Using PBEsol in SIESTA, we search for the pressure that brings the maximum zone-centre phonon frequency without LO shift of InAg3 (Cu3Au type) to 216.7 cm⁻¹, accepting any result within 3.0 cm⁻¹. Only the settings 0, 5, 10, 15 and 20 GPa are available for runs.

A first run at 0 GPa yields 168.8 cm⁻¹. The first run already used the setting at the end of the range, and its value came out too low. Only settings on one side remain, so the next run used 5 GPa, which gave 185.4 cm⁻¹. The last two runs define a straight line that crosses the target at about 14.4 GPa. At 15 GPa, the closest setting we can use, the result is 215.6 cm⁻¹. This lies close enough to the target value of 216.7 cm⁻¹, so no further runs are needed.